The thickness of a film with (11-20) faces is sought at which MgZnSe2 (R3m) has an electron affinity of 3.720 eV (tolerance 0.010 eV). Runs are done with PBEsol in VASP. The available settings are limited to 6.1, 8.2, 10.2 and 12.2 Å, and no runs are possible in between.

Run 1 at 12.2 Å: 3.853 eV. With 8.2 Å, the next run gives 3.718 eV. This follows from the first run, which used the outermost setting and returned a value that was too high, so only one side of the range was left to search. This agrees with the target within tolerance, which ends the search.